For ThZn2 (P6/mmm), we searched for the shear strain between [1-100] and [11-20] at which the mean nearest-neighbour distance equals 2.795 Å to within 0.002 Å, using PET-MAD-S 1.6 as implemented in UPET. The setting can take only the values 0, +1.2, +2.4 and +3.6 %, and no other values were available for the calculations.

The search begins at 0 %, with a result of 2.827 Å.

Because the first run was made at an extreme setting and its value came out too high, the search can move in one direction only. With +2.4 %, the result is 2.796 Å. The result falls within the tolerance, which completes the search after two runs.